Calculations with r2SCAN, run in VASP, can tell us at which strain along [0001] under uniaxial stress the maximum zone-centre phonon frequency without LO shift of Ga3AlAs4 (P3m1) comes to 362.3 cm⁻¹, within a tolerance of 1.0 cm⁻¹. Only the following settings can be computed: 0, +1.2, +2.4 and +3.6 %.

A first calculation at +3.6 % yields 351.6 cm⁻¹.

The first run already used a setting at one end of the available range, and its result came out too low. That leaves only settings on one side to try, so the next run uses +2.4 %. It gives 358.5 cm⁻¹.

A linear estimate from the last two runs puts the target near +1.7 %. The nearest setting we can use is +1.2 %, and it yields 365.0 cm⁻¹.

The target of 362.3 cm⁻¹ falls in the gap between two neighbouring settings, +1.2 % and +2.4 %. Both results stay outside the tolerance, so no setting qualifies. The best available is +1.2 %, giving 365.0 cm⁻¹, while a straight-line estimate between the two points to about +1.7 %.